Problem: at which pressure does the density of CaZrCo2O6 (R32) reach 6.00 g/cm³, to within 0.01 g/cm³? This is answered by calculations with PBEsol in VASP 6.6.1. The runs are restricted to 0, 1.5, 3 and 4.5 GPa, and no other settings are available.

At 0 GPa the result is 5.96 g/cm³. The current result is too low. Given that pressure raises the density, 1.5 GPa is the sensible next choice, and it yields 6.00 g/cm³. That is close enough to the target, so we stop here.